Using MACE-MPA-0 in MACE, we calculate the density of 15 crystals that contain nickel one at a time until one reaches 8.25 g/cm³, within 0.20 g/cm³. What we know beforehand is the mean atomic mass of every candidate, listed here:

| candidate | structure | mean atomic mass (u) |
|---|---|---|
| Co3NiSi4 | P2_1 | 43.5 |
| Fe4Ni | R-3m | 56.4 |
| Zr3NiSi4 | Pm | 55.6 |
| Ni3Au3Sn2 | Amm2 | 125.6 |
| Ni5Cu | Cm | 59.5 |
| NiMo2 | P-3m1 | 83.5 |
| NiGe | CsCl type | 65.7 |
| CoNi2B3 | C2/m | 34.8 |
| ZrHfCo2Ni2Si4 | C222 | 61.7 |
| Al4Ni3Pt | Pm | 59.9 |
| NiIr3 | Cu3Au type | 158.8 |
| InCoNiCu | F-43m | 74.0 |
| FeNi2Pt | C2/m | 92.1 |
| Co3Ni2 | C2/m | 58.8 |
| TiAlNiAg | P4mm | 60.4 |

Among crystals that contain nickel, a higher mean atomic mass has mostly gone together with a higher density in earlier results. This trend, which we apply only within crystals that contain nickel, guides our choice. We start with Al4Ni3Pt and obtain a density of 7.71 g/cm³. The value is too low. A higher mean atomic mass should help, so we take ZrHfCo2Ni2Si4, whose mean atomic mass is 61.7 u, and obtain 7.54 g/cm³. The result for ZrHfCo2Ni2Si4 moved away from the target, against the rule of thumb, so the mean atomic mass is not all that counts. The search continues nonetheless. Since the result is below the target, we turn to a crystal with a higher mean atomic mass, namely NiGe (65.7 u). It gives 8.29 g/cm³. For NiGe we obtain 8.29 g/cm³, close enough to 8.25 g/cm³, so the search is complete after three runs.